At what biaxial strain in the (11-20) plane does the volume per atom of Ir (hcp) come to 14.751 Å³, within 0.040 Å³? To find out, calculations were run with optB88-vdW in SIESTA. Calculations are available only at the settings 0, +1.2, +2.4 and +3.6 %.

Starting at +2.4 %, the calculation produces 15.233 Å³. At this stage the value was too high. It is known that stretching a crystal usually gives it more volume. The search therefore turned to 0 %, and the result was 14.753 Å³. This meets the target of 14.751 Å³ within the tolerance, and the search concludes after two runs.